**Search among crystals that contain magnesium for a given shear modulus**

Task: among 10 crystals that contain magnesium, find one with a shear modulus of 10.90 GPa ± 2.00 GPa. Candidates are calculated one by one with MACE-MPA-0 in MACE. For reference, the formation energy of each candidate, known from previous calculations, is tabulated here.

| candidate | structure | formation energy (eV/atom) |
|---|---|---|
| Mg2AgPt | P4/mmm | -0.57 |
| Mg10AlAs | Amm2 | -0.02 |
| MgZn2CdTe4 | P3m1 | -0.58 |
| MgAu4Sn | F-43m | -0.15 |
| LaMg2Ge2 | P-3m1 | -0.51 |
| MgSc2In2CdO8 | Pm | -2.39 |
| MgIn3 | Cu3Au type | -0.04 |
| Mg3Zn3Cd2O8 | P3m1 | -1.88 |
| MgCd4O5 | R-3m | -1.46 |
| Mg6CdO7 | R-3m | -2.57 |

Previous results show that, for crystals that contain magnesium, the formation energies and shear moduli mostly move in opposite directions: a higher formation energy goes with a lower shear modulus. The choice was made accordingly.

For MgSc2In2CdO8, taken first, the shear modulus is found to be 39.26 GPa. Too high. Next is MgCd4O5, whose formation energy is higher (-1.46 eV/atom). Result: 48.69 GPa. Departure from the rule of thumb at MgCd4O5: the result moved away from the target. More than the formation energy is involved. The search is continued. Since the result is too high, MgIn3 follows, its formation energy being higher at -0.04 eV/atom. It gives 9.09 GPa. This result meets the target of 10.90 GPa, so the crystal sought has been found, after three runs.